I want to know at which biaxial strain in the (010) plane the in-plane stress of ZnCdSeS (Cm) reaches 1.27 GPa, within 0.30 GPa. I answer this with PBE calculations in VASP. The available runs cover -3, -1.5, +1.5 and +3 % and nothing in between.

I start at -1.5 % and get -1.36 GPa.

With the value too low, I used what is known from physics: more stretching needs more tensile stress. That pointed me to +3 %, and the run gave 2.77 GPa.

A straight line through the last two runs reaches the target at about +1.4 %. The nearest setting available is +1.5 %, which gives 1.40 GPa.

This lies close enough to the target of 1.27 GPa, and I stopped after three runs.

All runs described above are listed below in the order I made them.

```
strain (%)  in-plane stress (GPa)
-1.5                        -1.36
3                            2.77
1.5                          1.40
```